# Screening single layers by effective electron mass

Among 11 single layers, the task is to find one with an effective electron mass of 0.15 mₑ, within 0.02 mₑ. Candidates were run with LDA (VWN) in FLEUR, one by one. The crystal structures were relaxed beforehand with PBE+D3(BJ), a different method from the one used for the values here.

For reference, here is the minimum direct gap of every candidate, taken from previous calculations.

| candidate | minimum direct gap (eV) |
|---|---|
| WS2 | 1.905 |
| MgI2 | 3.894 |
| In2TeSe | 1.010 |
| ZrNCl | 2.077 |
| SnS2 | 1.663 |
| MoS2 | 1.784 |
| Sb2S3 | 0.968 |
| Bi2TeSe2 | 1.180 |
| PtS2 | 1.839 |
| ZrSe2 | 1.022 |
| CaClF | 3.591 |

The choice is guided by earlier results for single layers. In these, crystals with a larger minimum direct gap mostly also have a larger effective electron mass.

A first calculation for CaClF yields an effective electron mass of 0.84 mₑ. The result lies above the target. We therefore moved to a smaller minimum direct gap and tried Sb2S3 (0.968 eV), which gives 0.15 mₑ. The search is finished: this is the crystal that was sought, found after two runs.